The task is to find the strain along [111] under uniaxial stress at which MnCoRhGe (F-43m) has a Fermi velocity of 6.54 ×10⁵ m/s, within 0.01 ×10⁵ m/s, using r2SCAN calculations in the unnamed code. Not every setting is open to calculation. Runs can be carried out at -2, -1, 0, +1 and +2 % only.

At 0 %, the starting point, the result is 6.58 ×10⁵ m/s. Too high, then. To learn which way the value moves, a second calculation at −1 % follows, and it yields 6.61 ×10⁵ m/s. Drawing a straight line through the last two results points to roughly +1.3 %. The closest setting on offer, +1 %, yields 6.54 ×10⁵ m/s. That meets the target within the tolerance, so no further runs are needed.

For reference, the following table collects each run from the account above, in the order it was done.

```
strain (%),mean Fermi velocity (×10⁵ m/s)
0,6.58
-1,6.61
1,6.54
```